# Determination of the pressure at which Sr2ZrTiO6 (I4/m) attains a given volume per atom

At what pressure does the volume per atom of Sr2ZrTiO6 (I4/m) come to 12.51 Å³? A result within 0.03 Å³ is accepted, and each run is made with rigid-ion Morse in LAMMPS 22 Jul 2025. The settings at which a calculation may be performed are restricted to 0, 2, 4, 6 and 8 GPa.

First, the calculation is carried out at 0 GPa. The result is 13.10 Å³. The next setting is fixed by the observation that pressure lowers the volume per atom. As the present value is too high, the run is made at 4 GPa. It gives 12.80 Å³. A straight-line estimate from the last two runs gives approximately 7.9 GPa. The nearest possible setting, 8 GPa, is taken, and a value of 12.53 Å³ results. This value is accepted, as it lies within the tolerance of the target.